# A target minimum direct gap in crystals of space group R3m

Take 8 crystals of space group R3m. We're looking for a minimum direct gap of 4.8 eV, to within 0.2 eV. We compute one candidate at a time, with PBEsol in Quantum ESPRESSO. The table below shows the mean nearest-neighbour distance for each candidate. We have these from earlier calculations.

| candidate | mean nearest-neighbour distance (Å) |
|---|---|
| LiHO | 1.3077 |
| RbClO3 | 1.8084 |
| Cd2SnPb2S5 | 2.7923 |
| BaSrBrN | 2.8049 |
| Sc2ZnO4 | 2.0075 |
| SiC3 | 1.6385 |
| ZnGaAsS | 2.3676 |
| LiAlSe2 | 2.3583 |

Earlier results for crystals of space group R3m show a pattern. Those with a larger mean nearest-neighbour distance mostly have a smaller minimum direct gap. We use that to pick the next candidate.

The first run is Sc2ZnO4, and it gives 3.0 eV. That's below the target. We go for a smaller mean nearest-neighbour distance: LiHO, with 1.3077 Å. Result: 4.7 eV. This crystal fits. The search ends here.